The aim here is to find the pressure at which SnPbBiP (R3m) has a lattice parameter c of 19.30 Å, to within 0.07 Å. The runs were done with PBE in CP2K 2026.2. Calculations are available only at the following settings: 0, 1, 2, 3 and 4 GPa.

A first calculation at 0 GPa yields 20.32 Å. The value so far is too high. Since pressure usually shortens the lattice parameters, the next setting to try is 2 GPa, which gives 19.34 Å. That meets the target within the tolerance, which ends the search after two runs.